For TiC (rock salt), we look for the pressure that brings the mean nearest-neighbour distance to 2.160 Å, to within 0.001 Å, using PET-OMat-S calculations in UPET. For this, the options are 0, 3, 6 and 9 GPa, with nothing outside that list.

At 0 GPa, the first result is 2.169 Å. So far the result is too high, and pressure usually brings the atoms closer together. That points to 6 GPa, and the run there gives 2.152 Å. The last two runs, joined by a straight line, suggest about 3.2 GPa. At 3 GPa, the nearest setting on offer, the result is 2.160 Å. So the answer is 3 GPa, with a result of 2.160 Å. It took three runs to get there.

The table below lists every run described above, in the order in which it was made.

| pressure (GPa) | mean nearest-neighbour distance (Å) |
|---|---|
| 0 | 2.169 |
| 6 | 2.152 |
| 3 | 2.160 |